At which biaxial strain in the (001) plane does the band gap of BaSrTiSnO6 (F-43m) reach 3.354 eV, within 0.008 eV? This section answers the question with PBEsol calculations in VASP. The geometries had been optimized with LDA prior to the calculations reported here. Calculations are available only at -4.5, -3, -1.5 and 0 %.

At 0 %, the starting point, the value is 3.200 eV. A value that is too low at the extreme setting of the range leaves only one direction open. The search continued with -3 % and obtained 3.290 eV. A straight line through the last two runs reaches the target at about -5.1 %. The nearest available setting is -4.5 %, which gives 3.353 eV. This meets the target 3.354 eV within the tolerance, and no further run is needed.